Calculations with GFN1-xTB in tblite are used to find the biaxial strain in the (111) plane at which the density of TiN (rock salt) comes to 5.574 g/cm³, within 0.010 g/cm³. Only the settings 0, +0.8, +1.6 and +2.4 % are available for runs.

The search starts at +2.4 %, with a result of 5.454 g/cm³.
It is known that stretching a crystal usually lowers its density. As the value obtained so far is too low, the search moves to +0.8 %, and the result there is 5.550 g/cm³.
That step was in the right direction but too small, and the next run is at 0 %. It yields 5.599 g/cm³.
Since the results for 0 % and +0.8 % bracket 5.574 g/cm³ but neither is within the tolerance, no available setting meets the target. The closest result, 5.550 g/cm³, comes from +0.8 %. A linear estimate between the two puts the target at approximately +0.41 %.

The following table records each of these runs in sequence, from the first to the last.

| strain (%) | density (g/cm³) |
|---|---|
| 2.4 | 5.454 |
| 0.8 | 5.550 |
| 0 | 5.599 |